### Target density of Ti2Nb3Mo3 (Pmm2): determination of the biaxial strain in the (010) plane

At which biaxial strain in the (010) plane does the density of Ti2Nb3Mo3 (Pmm2) reach 8.01 g/cm³, within 0.01 g/cm³? Calculations with PET-MAD-S 1.6 in UPET answer this. Calculations are available only at -1.2, 0, +1.2 and +2.4 %.

A first run at -1.2 % yields 8.25 g/cm³.

With the value too high and given that stretching a crystal usually lowers its density, the next run uses +1.2 %. It gives 8.08 g/cm³.

A straight line through the last two runs reaches the target at about +2.2 %. The nearest available setting, +2.4 %, gives 8.01 g/cm³.

The result is within the tolerance, so the search stops here, after three runs.

The table lists every run above in the order in which it was made.

```
strain (%)  density (g/cm³)
-1.2                   8.25
1.2                    8.08
2.4                    8.01
```